**Finding the shear strain between [0001] and [1-100] that gives SiGe3 (P6_3mc) a chosen maximum zone-centre phonon frequency without LO shift**

What shear strain between [0001] and [1-100] brings the maximum zone-centre phonon frequency without LO shift of SiGe3 (P6_3mc) to 436.39 cm⁻¹? We accept anything within 0.50 cm⁻¹ and find it with Tersoff calculations in LAMMPS 22 Jul 2025. The list of possible settings is short: 0, +1.5, +3 and +4.5 %. Nothing outside that list can be run.

Starting at 0 %, we get 427.14 cm⁻¹.
Starting at the edge of the available settings gave a value below what we want. Nothing lies past that edge, so the search can only continue inward, with +1.5 %. That run gives 430.38 cm⁻¹.
From the last two runs, a linear estimate says about +4.3 %. We go to +4.5 %, as close as we can get, and the result is 436.15 cm⁻¹.
This is close enough to 436.39 cm⁻¹, and we can stop after three runs.

To keep track, this is the full list of runs, in the order they were done.

```
strain (%)  max. phonon at Γ, no LO shift (cm⁻¹)
0                                         427.14
1.5                                       430.38
4.5                                       436.15
```